The aim is to find, among 11 crystals of four elements, one whose formation energy equals −2.1343 eV/atom within 0.1000 eV/atom. Candidates are calculated one at a time with PBE, using CP2K 2026.2. Values of mean nearest-neighbour distance for all candidates, known from earlier calculations, are collected in the table below.

| candidate | mean nearest-neighbour distance (Å) |
|---|---|
| AlInCu2O4 (C2/m) | 1.923 |
| Al5GaSb2As4 (Cm) | 2.520 |
| Ga5SbAs2P2 (I-4m2) | 2.472 |
| GaIn4As2N3 (R3m) | 2.265 |
| AgAuPd6Sn4 (P-3m1) | 2.785 |
| Ti2NbVSi8 (Amm2) | 2.493 |
| NiIr3Si2Ge2 (Fmm2) | 2.503 |
| La2LuYO6 (P3m1) | 2.317 |
| Cu2ZnSnS4 (I-4) | 2.352 |
| BaSc2HfO6 (R32) | 2.062 |
| BaZrSn2O7 (Imma) | 2.145 |

Among crystals of four elements, a larger mean nearest-neighbour distance mostly goes with a higher formation energy, according to earlier results. The search uses this trend.

The first candidate is AgAuPd6Sn4, with a calculated formation energy of −0.2867 eV/atom. Since the result exceeds the target, the next candidate has a smaller mean nearest-neighbour distance. This is Ti2NbVSi8 (2.493 Å), which gives −0.4310 eV/atom. To lower the result, we select BaZrSn2O7, with a smaller mean nearest-neighbour distance of 2.145 Å. Its value is −2.1579 eV/atom. The search is thus complete after three runs, with this crystal as the result.